Using MACE-MPA-0 in MACE 0.3.16, calculate the formation energy of 10 crystals of space group Imm2 one by one until one comes to -0.3432 eV/atom within 0.0800 eV/atom. Earlier calculations already give the volume per atom of every candidate. Listed below.

```
candidate,volume per atom (Å³)
Hg3Te2Se,35.0
Hg2PbTe2Se,38.8
Zn2CdHg2Te5,33.9
Sr2OsS2O2,19.1
Mg2Zn2SiGeO8,10.3
NbVN2,10.0
Al4GaSb5,29.9
Ga3As2P,22.6
GaIn2B2Sb5,26.9
HfTiTaO6,10.3
```

Earlier results for crystals of space group Imm2 show that those with a larger volume per atom mostly have a higher formation energy. Used this to choose the next candidate.

Began with Al4GaSb5 and got -0.1689 eV/atom. Result above target. Next candidate GaIn2B2Sb5, whose volume per atom of 26.9 Å³ is smaller. It gives 0.1932 eV/atom. The result for GaIn2B2Sb5 runs counter to the rule and away from the target, which shows the volume per atom is not all that matters. The search goes on. Result above target. Next candidate Ga3As2P, whose volume per atom of 22.6 Å³ is smaller. It gives -0.3839 eV/atom. This is the crystal sought (target -0.3432 eV/atom). Search stopped after three runs.